**Identifying a crystal of suitable mean nearest-neighbour distance among crystals that contain arsenic**

Among 10 crystals that contain arsenic, the aim is to find one whose mean nearest-neighbour distance equals 2.482 Å to within 0.008 Å. Candidates are calculated one after another with PW91 in GPAW.

The mean atomic mass of each candidate is already known and is listed below.

\begin{tabular}{lr}
\hline
candidate & mean atomic mass (u) \\
\hline
NbAs (I4\_1md) & 83.91 \\
Tl2SnAs2S6 (P-3) & 79.06 \\
Ga3SbAs2 (I-4m2) & 80.13 \\
In4As3P (Amm2) & 89.38 \\
Li2AsPSe4 (P1) & 54.46 \\
ScGaAsP (P3m1) & 55.14 \\
GaAlAs2 (P-4m2) & 61.64 \\
Ga6As5N (P31m) & 67.25 \\
TiTl2As2S6 (P-3) & 72.62 \\
GaAs (zinc blende) & 72.32 \\
\hline
\end{tabular}

Earlier results for crystals that contain arsenic show that those with a higher mean atomic mass mostly have a larger mean nearest-neighbour distance. This guides the choice of candidates. For Ga6As5N, the first candidate, the calculation gives 2.282 Å. This result is too low, so the next candidate has a higher mean atomic mass: NbAs, with 83.91 u. It gives 2.630 Å. A linear estimate from the last two results puts the target near a mean atomic mass of 76.82 u. The nearest remaining candidate is Tl2SnAs2S6 (79.06 u), which yields 2.480 Å. This crystal fulfils the condition, which concludes the search.